The aim was to find which of 10 crystals of space group Fm-3m had a Fermi velocity of 6.4 ×10⁵ m/s, within 0.3 ×10⁵ m/s. The Fermi velocity was calculated for one candidate at a time with PBEsol in FLEUR. All crystal structures came from an earlier relaxation with r2SCAN.

The following table lists the mean atomic mass of each candidate, which was known before any calculation.

```
candidate  mean atomic mass (u)
TaMo3                       117
SrMg3                        40
InAu3                       176
Ta3W                        182
Au3Si                       155
Ca3In                        59
Au3Sn                       177
V3W                          84
VW3                         151
VMo3                         85
```

Among crystals of space group Fm-3m, a higher mean atomic mass mostly went with a higher Fermi velocity in earlier results, and the search made use of this.

The first calculation, for TaMo3, gave a Fermi velocity of 6.9 ×10⁵ m/s.

To bring the value down, a lower mean atomic mass was needed. V3W, with a mean atomic mass of 84 u, came next and gave 4.3 ×10⁵ m/s.

This was too low, so a crystal with a higher mean atomic mass came next: VMo3, with a mean atomic mass of 85 u. It gave 6.3 ×10⁵ m/s.

The search ended here, since this crystal was the one being looked for.